Which of 14 films with (11-20) faces that contain phosphorus has an ionisation energy of 5.46 eV, within 0.04 eV? The ionisation energy was calculated with LDA in VASP 6.6.1, one candidate at a time.

Below, each candidate is listed with its band gap as found in earlier calculations.

| candidate | crystal structure | film | band gap (eV) |
|---|---|---|---|
| InCuPI(11-20) | R3m | 6.2 Å | 0.7 |
| AlGaPN(11-20) | P3m1 | 8.6 Å | 1.2 |
| AlGa4As3P2(11-20) | R3m | 7.8 Å | 0.9 |
| Ga4BiSbP2(11-20) | – | 8 Å, Bi at the surface | 0.7 |
| NaSnP(11-20) | P6_3mc | 3.8 Å | 0.7 |
| Ga2In2As3P(11-20) | R3m | 6.1 Å | 0.2 |
| ZnCdPF(11-20) | P-6m2 | 6.1 Å | 1.0 |
| Al2Ga2In2As5P(11-20) | – | 8 Å, P at the surface | 1.0 |
| Ga5AsP2N2(11-20) | R3m | 3.6 Å | 2.1 |
| AlIn4As2P3(11-20) | R3m | 4.1 Å | 1.6 |
| In2SbP(11-20) | P3m1 | 8.7 Å | 1.1 |
| Al5SbAs3P(11-20) | R3m | 8.1 Å | 0.9 |
| Ga3AsP2(11-20) | P3m1 | 7.7 Å | 1.0 |
| B2PN(11-20) | R3m | 5.8 Å | 1.0 |

Among films with (11-20) faces that contain phosphorus, a larger band gap has mostly gone with a higher ionisation energy in earlier results, and the search uses this.

The search begins with NaSnP(11-20), which gives 4.00 eV.

Too low, so we looked for a larger band gap. The choice is Ga5AsP2N2(11-20), whose band gap is 2.1 eV, and the result is 5.84 eV.

Drawing a straight line through the two most recent results gives a band gap of roughly 1.8 eV. Among those left, AlIn4As2P3(11-20) (1.6 eV) is nearest, and its result is 5.56 eV.

A straight-line estimate through the last two results lands at a band gap of about 1.4 eV. Since AlGaPN(11-20), at 1.2 eV, is closest among the rest, it was run next and gave 5.11 eV.

The search aimed at 5.46 eV and ends here without a hit. The results so far, together with the rule used to choose candidates, put the band gap of the wanted crystal between 1.2 eV and 1.6 eV. No untried candidate lies in that window. Of the crystals computed, AlIn4As2P3(11-20) came closest, with 5.56 eV.